Search for the pressure that gives LiNbO3 (R-3c) the wanted minimum direct gap

Using GPAW with GLLB-SC, a series of runs for LiNbO3 (R-3c) was made to locate the pressure that gives a minimum direct gap of 5.06 eV to within 0.01 eV. Prior to computing the properties, each structure was relaxed with PBEsol. Only the settings 0, 1.5, 3, 4.5 and 6 GPa were accessible in the calculations.

A value of 5.03 eV is obtained in the first run, at 0 GPa. The first run was made at one end of the available range, and its result was too low. Only settings on one side of it therefore remain, and the next run uses 1.5 GPa, which gives 5.06 eV. With this value inside the tolerance, the search is complete.